**BaSrZr2O6 (P4/mmm): band gap against biaxial strain in the (110) plane**

Problem: find the biaxial strain in the (110) plane for which the band gap of BaSrZr2O6 (P4/mmm) equals 3.05 eV within a tolerance of 0.01 eV. Calculations use PBEsol in SIESTA 5.4.2. Before the calculations, each structure was relaxed using PBE. Consider only -2.4, -1.6, -0.8 and 0 %, since runs at any other setting are not possible here.

The run at −2.4 % returns 2.95 eV. The first value is too low, and it was obtained at an end of the range. Only one direction is left. Setting −1.6 % gives 2.99 eV.

The value moved toward the target but did not reach it, so we continue to −0.8 %. The result is 3.02 eV. The line through the two most recent results meets the target at roughly 0.00 %. Rounded to an available setting, this is 0 %, giving 3.05 eV. Since this agrees with the target 3.05 eV within the tolerance, the search stops here.

The runs described above are listed below in the order in which they were made.

```
strain (%),band gap (eV)
-2.4,2.95
-1.6,2.99
-0.8,3.02
0,3.05
```